A crystal with a longitudinal speed of sound of 4.57 km/s (tolerance 0.08 km/s) is sought among 16 crystals that contain sulfur. Each candidate is calculated in turn, using Stillinger-Weber in LAMMPS. From earlier calculations, the volume per atom is available for every candidate. These values are tabulated below.

```
candidate            volume per atom (Å³)
Zn2Cd2TeSeS2 (Fmm2)                  25.1
Hg2SeS (P-4m2)                       26.6
Hg4TeS3 (I-42m)                      27.0
ZnCd2HgS4 (P-4m2)                    23.5
Zn5CdSeS5 (P3m1)                     21.1
Hg4Te2SeS (R3m)                      29.9
Cd5HgSeS5 (P31m)                     25.3
Zn4Te2SeS (Amm2)                     24.9
ZnHgS2 (P-4m2)                       22.3
Zn2Cd3HgS6 (Cm)                      23.1
Hg4TeSe2S (P-42m)                    28.6
ZnHg3SeS3 (Pm)                       24.5
Cd4TeS3 (P3m1)                       26.9
ZnCd2HgS4 (Pm)                       23.6
Zn3CdHgS5 (R3m)                      21.7
Hg6TeS5 (P31m)                       26.4
```

For crystals that contain sulfur, a larger volume per atom has mostly been found together with a lower longitudinal speed of sound in earlier results. The next candidate was selected on this basis.

First run, Zn3CdHgS5: longitudinal speed of sound 4.97 km/s.

To bring the value down, Zn2Cd3HgS6 is calculated (volume per atom 23.1 Å³, larger): 4.66 km/s.

The target corresponds, by a straight line through the two latest results, to a volume per atom of about 23.5 Å³. ZnCd2HgS4 (P-4m2) is closest at 23.5 Å³. It gives 4.52 km/s.

The crystal sought is therefore this one. No further candidates were examined.